Which strain along [100] under uniaxial stress gives SiGeO4 (Cmmm) the wanted minimum optical phonon frequency

Here is how I found the strain along [100] under uniaxial stress at which SiGeO4 (Cmmm) has a minimum optical phonon frequency of 187.78 cm⁻¹, to within 0.50 cm⁻¹. All runs were done with PBE in VASP 6.6.1. Bear in mind that the calculations can be set up at -2.4, -1.2, 0, +1.2 and +2.4 % and at no other settings.

My starting point was -1.2 %, and the result there was 181.35 cm⁻¹. The value was too low. A single run says nothing about the direction, so the second run went to 0 %, where the result was 184.88 cm⁻¹.

From a linear estimate based on the last two runs, the target should lie near +1.0 %, so I went to the nearest available setting, +1.2 %, and got 188.07 cm⁻¹. Since this lies within the tolerance, the search was complete after three runs.